**Step by step: choosing the share of Al replaced by Ga for a wanted lattice parameter a in Al3InSb4 (P-43m)**

In this example, the question is at which share of Al replaced by Ga the lattice parameter a of Al3InSb4 (P-43m) reaches 6.251 Å, within 0.002 Å. To answer it, we run calculations with r2SCAN in VASP 6.6.1. Before you choose, check which settings are available. The calculations exist only for 0, 33.3, 66.7 and 100 %.

At 0 %, the first run comes out at 6.272 Å.

The first run already used a setting at the end of the range, and its value came out too high. That leaves only the settings on one side of it, so the next run uses 66.7 %. It gives 6.252 Å. That is within the tolerance of the target, so the search is finished.